## Selection from crystals with the Heusler structure that contain germanium by maximum zone-centre phonon frequency without LO shift

For 8 crystals with the Heusler structure that contain germanium, the aim was to find one with a maximum zone-centre phonon frequency without LO shift of 227.32 cm⁻¹, within 2.00 cm⁻¹. The maximum zone-centre phonon frequency without LO shift was obtained one candidate at a time, with PBEsol in VASP 6.6.1. Listed below is the volume per atom of each candidate, taken from earlier calculations.

| candidate | volume per atom (Å³) |
|---|---|
| CuPd2Ge | 13.7 |
| LiCu2Ge | 12.3 |
| ZnNi2Ge | 11.7 |
| Ni2AgGe | 12.7 |
| InCo2Ge | 13.3 |
| Ni2SiGe | 11.8 |
| BePt2Ge | 13.5 |
| TaRuGe2 | 15.0 |

Earlier results for crystals with the Heusler structure that contain germanium show that those with a larger volume per atom mostly have a lower maximum zone-centre phonon frequency without LO shift, and this was used to guide the choice of candidates. The first candidate taken was InCo2Ge, and its maximum zone-centre phonon frequency without LO shift came out as 215.33 cm⁻¹. To bring the result up, Ni2AgGe was taken next, as its volume per atom of 12.7 Å³ is smaller. It gave 226.38 cm⁻¹. This crystal is therefore the one that was looked for, and the search was ended there.